# The pressure at which Ta3AlCo8 (C2/m) reaches the target lattice parameter a

For Ta3AlCo8 (C2/m), the lattice parameter a is to be brought to 8.774 Å, within 0.003 Å, by varying the pressure. Calculations with PBE in VASP supply the values. Results can be obtained at 0, 1.5, 3 and 4.5 GPa, but not at intermediate settings.

At 0 GPa, the starting point, the result is 8.810 Å. The value so far is too high. Since pressure usually shortens the lattice parameters, the next setting is 1.5 GPa. It gives 8.791 Å.

A linear estimate from the last two results puts the target near 2.8 GPa. The closest setting available, 3 GPa, gives 8.773 Å. The search ends here, after three runs. The result is within the tolerance.